**Adjusting the pressure to reach a target density in Sr2ZrPbO6 (Fm-3m)**

Here it is shown how the pressure can be found at which the density of Sr2ZrPbO6 (Fm-3m) equals 6.703 g/cm³ to within 0.020 g/cm³. Each run is a calculation with PBEsol in VASP. For this question, the settings at which runs can be carried out are 0, 2.5, 5 and 7.5 GPa, and no others.

The first run is made at 0 GPa, and a value of 6.497 g/cm³ is obtained.

A value that is too low has been obtained. As pressure raises the density, the next run is made at 2.5 GPa. This run yields 6.605 g/cm³.

From the last two runs, a straight line gives about 4.8 GPa for the target. The closest available setting, 5 GPa, is chosen, and 6.707 g/cm³ is found.

The result is close enough to the target, 6.703 g/cm³, and no further runs are needed. In total, three runs were made.